Finding the pressure that gives TeBr2 (rutile) a target density

The question here is at which pressure the density of TeBr2 (rutile) reaches 4.35 g/cm³, within 0.05 g/cm³, and we answer it with r2SCAN+D4 calculations in VASP 6.6.1. Runs are only possible at the following settings: 0, 1, 2 and 4 GPa.

At 0 GPa, the first calculation yields 3.72 g/cm³.

Our current value is too low. Physics points the way here: pressure raises the density. Following that, we moved to 2 GPa and obtained 4.34 g/cm³. With that, the result sits within the tolerance of the target, and the search closes after two runs.